SevenNet-0 calculations in SevenNet, one candidate at a time, are used to find which of 13 crystals with the zinc-blende structure has an estimated Vickers hardness of 17.60 GPa to within 0.60 GPa.

From earlier calculations, the bulk modulus of each candidate is known:

| candidate | bulk modulus (GPa) |
|---|---|
| SnC | 157.12 |
| InP | 58.41 |
| GaN | 183.44 |
| AlN | 201.60 |
| BP | 184.84 |
| AlAs | 68.98 |
| SiC | 205.60 |
| AlP | 86.05 |
| GeSn | 41.19 |
| BN | 373.94 |
| GaP | 71.13 |
| InSb | 37.79 |
| InN | 115.74 |

The choice of candidates follows a trend seen earlier for crystals with the zinc-blende structure. Those with a higher bulk modulus mostly have a higher estimated Vickers hardness.

The search starts at BP, which gives an estimated Vickers hardness of 10.48 GPa. Too low. SiC, whose bulk modulus is 205.60 GPa, is higher in bulk modulus and gives 17.99 GPa. The result is close enough to 17.60 GPa, and the search ends with this crystal.